Calculations with SCAN in GPAW 26.7.0 are used to find, among 16 crystals of three elements, one with an effective hole mass of 0.53 mₑ within 0.10 mₑ. Each calculation treats a single candidate. The structures used here are those obtained earlier by relaxation with r2SCAN. Earlier calculations provide the band gap for all candidates. These values are collected below.

| candidate | band gap (eV) |
|---|---|
| ZrHf2O6 (P-3m1) | 4.06 |
| ScGaN2 (P3m1) | 2.52 |
| MgCdSe2 (P3m1) | 1.71 |
| KS3Br (R3m) | 1.82 |
| KPb2Br5 (I4/mcm) | 3.21 |
| Cs2GeH6 (Fm-3m) | 1.90 |
| Si3SnO8 (P3m1) | 3.88 |
| CsGeI3 (cubic perovskite) | 0.55 |
| Hf2SnO6 (P-3m1) | 3.20 |
| B3Sb2As (Imm2) | 0.89 |
| TlPbI3 (cubic perovskite) | 1.47 |
| Zr3SiO8 (Immm) | 3.04 |
| Hf3SiO8 (Immm) | 3.31 |
| In5AsP4 (Cm) | 0.67 |
| GaInN2 (P3m1) | 0.60 |
| CsPbI3 (cubic perovskite) | 1.56 |

For crystals of three elements, previous calculations indicate that the effective hole mass is mostly larger where the band gap is larger. The candidates are selected on this basis. TlPbI3 is calculated first and gives 0.13 mₑ. The value lies below the target. Choosing a larger band gap, the next candidate is Cs2GeH6 at 1.90 eV, giving 1.57 mₑ. The last two results, connected by a straight line, point to a band gap of about 1.59 eV. The next candidate is therefore CsPbI3, whose band gap of 1.56 eV is closest. Its result is 0.14 mₑ. A straight line through the two latest results reaches the target at a band gap near 1.65 eV. With 1.71 eV, MgCdSe2 is the nearest remaining candidate and gives 0.50 mₑ. With this result the search among the crystals is complete, after four runs.